# Net spin moment per atom of MnNi6Pt (Fm-3m) as a function of share of Ni replaced by Co

At which share of Ni replaced by Co does the net spin moment per atom of MnNi6Pt (Fm-3m) reach 0.928 μB, within 0.030 μB? WC calculations in FLEUR are used to find out. Crystal structures were taken from earlier PBEsol relaxations. Runs are available only at 0, 33.3, 66.7, 83.3 and 100 %.

At 33.3 %, the starting point, the result is 1.150 μB. Too high, but one run gives no direction. A second run at 66.7 % yields 1.355 μB. Since the value moved away from the target, 0 % on the other side comes next and yields 0.908 μB. The value falls inside the tolerance, and the search ends here.